To find which of 13 crystals of space group R-3 has a bulk modulus of 79 GPa, within 4 GPa, we run PBE calculations in VASP on one candidate at a time.

From earlier calculations we already know the mean nearest-neighbour distance for each candidate:

```
candidate  mean nearest-neighbour distance (Å)
Li2TaSbO6                                 1.98
Si                                        2.37
Li2NbAsO6                                 1.90
HfNiO3                                    2.05
Li2NbVO6                                  1.92
Lu2O3                                     2.18
ZnSnO3                                    2.06
W3MoO12                                   1.91
CaSnBi2O6                                 2.18
AlInS3                                    2.45
TaSn2BiO6                                 2.13
Li2TaAsO6                                 1.90
Sc2AlBiO6                                 2.02
```

Among crystals of space group R-3, a larger mean nearest-neighbour distance mostly goes with a lower bulk modulus, according to earlier results. This helps us choose.

1. The first candidate is Lu2O3, with a bulk modulus of 127 GPa.
2. Since the value is too high, the next candidate has a larger mean nearest-neighbour distance: Si with 2.37 Å, giving 80 GPa.

This crystal meets the target within the tolerance, and the search ends after two runs.